We search for the share of Ca replaced by Mg that brings the volume per atom of Ca3N2 (R-3c) to 12.81 Å³, allowing 0.30 Å³, using r2SCAN in the unnamed code. We can run the calculation at 0, 33.3, 50, 83.3 and 100 %, but not at any other setting.

The search begins at 100 %, which gives 11.96 Å³.

Run one was made at the edge of the available settings. Its value was too low, which leaves settings on one side only. Setting 50 % comes next and gives 15.10 Å³.

Drawing a straight line through the last two points gives about 86 %. The nearest setting we can use, 83.3 %, yields 12.90 Å³.

The result is close enough to 12.81 Å³, and no further runs are needed.